At what strain along [1-100] under uniaxial stress does the volume per atom of Bi3SbTe3S3 (R3m) reach 28.706 Å³, to within 0.010 Å³? We answer this with calculations using PBE+D3(BJ) in VASP. Only the settings -1, 0, +1 and +2 % are open to calculation, and no values in between can be tried.

The first run, at -1 %, gives 28.609 Å³. So far the value is too low. Physics gives a clear hint here: stretching a crystal usually gives it more volume. Following that hint, we move to 0 % and obtain 28.700 Å³. This meets the tolerance, and no further runs are needed.